### Searching among crystals of space group I-4m2 for a crystal with a target band gap

Target: a band gap of 1.671 eV, within 0.050 eV, among 8 crystals of space group I-4m2. Method: PBE+D4 in CP2K 2026.2, one candidate per run. Lattice and atomic positions were taken from an earlier relaxation carried out with PBE. For every candidate, the mean atomic mass is known in advance:

```
candidate  mean atomic mass (u)
Zn4CdS5                      53
Zn5Se3S2                     63
BaGaCuP2                     67
Zn4CdTe5                    101
Zn4CdSe5                     77
Cd5Te2S3                     91
Ga5As2P3                     59
Al3As2P                      44
```

The choice of candidates is guided by a trend seen in earlier results for crystals of space group I-4m2: where the mean atomic mass is higher, the band gap is mostly smaller.

1. We start with Zn4CdTe5. Its band gap comes out as 0.889 eV.
2. The value is too low, so the search turns to a lower mean atomic mass: Zn4CdSe5, at 77 u, gives 0.896 eV.
3. The value is too low. We move to a lower mean atomic mass and take Zn4CdS5 (53 u), which gives 1.657 eV.

That is within the tolerance, so this is the crystal the search was meant to find.